Finding the strain along [110] under uniaxial stress that gives TaNb2Ru9 (P4/mmm) a chosen volume per atom

What strain along [110] under uniaxial stress brings the volume per atom of TaNb2Ru9 (P4/mmm) to 14.708 Å³? We accept anything within 0.008 Å³ and find it with PBE calculations in VASP 6.6.1. Keep in mind that runs are possible only at -2.4, -1.6, -0.8 and 0 %, and at no other setting.

We begin at 0 %, which gives 14.760 Å³.

Here the physics tells us where to go: stretching a crystal usually gives it more volume. Our value is too high, so we step to -0.8 % and get 14.708 Å³.

Close enough, so no further runs are needed.